Finding the biaxial strain in its plane that gives SnS2 (single layer) the desired maximum zone-centre phonon frequency without LO shift

This section follows a search for the biaxial strain in its plane that brings the maximum zone-centre phonon frequency without LO shift of SnS2 (single layer) to 351.2 cm⁻¹, with a tolerance of 2.0 cm⁻¹, based on LDA runs in GPAW. Runs are available at 0, +1.5, +3 and +4.5 % and at no other settings, which means the setting in question can only be one of these.

The search begins at 0 %, where the result is 360.9 cm⁻¹. With the first run placed at an extreme setting and its result too high, the remaining choices all lay on one side of it. The search therefore continued with +3 %, and the result there was 339.5 cm⁻¹. A linear estimate from the last two results places the target near +1.4 %. The closest setting available is +1.5 %, where the value is 350.2 cm⁻¹. This lies within the tolerance, so the search ends here after three runs.